For AuSn (NiAs type), the question is which share of Sn replaced by Y yields a density of states near the Fermi level of 0.346 states/eV per atom within 0.004 states/eV per atom. Calculations with mBEEF, carried out in VASP, provide the answer. Before these calculations, the crystal structures had been relaxed with r2SCAN. It should be kept in mind that the calculations were restricted to 0, 6.25, 12.5 and 25 %.

A first calculation at 0 % gives a value of 0.330 states/eV per atom. With the extreme setting already giving too low a value, the search can only proceed in one direction. The next run therefore uses 6.25 %, and the value it gives is 0.345 states/eV per atom. The value falls within the tolerance, and the search stops here, having used two runs.